Question: at which biaxial strain in the (0001) plane does the mean nearest-neighbour distance of NiSb (NiAs type) reach 2.5608 Å, within 0.0007 Å? Answered with PBEsol calculations in VASP 6.6.1. Runs are limited to -1, 0, +1 and +2 %.

The first run, at 0 %, gives 2.5654 Å. Too high. One run does not show which way to go, so a second run is made at -1 %: 2.5707 Å. The last two points put the target near +0.9 % on a straight line. Run at +1 %, the nearest available, gives 2.5612 Å. This is within the tolerance, so the search ends.

The full set of runs follows, in order of execution.

```
strain (%)  mean nearest-neighbour distance (Å)
0                                        2.5654
-1                                       2.5707
1                                        2.5612
```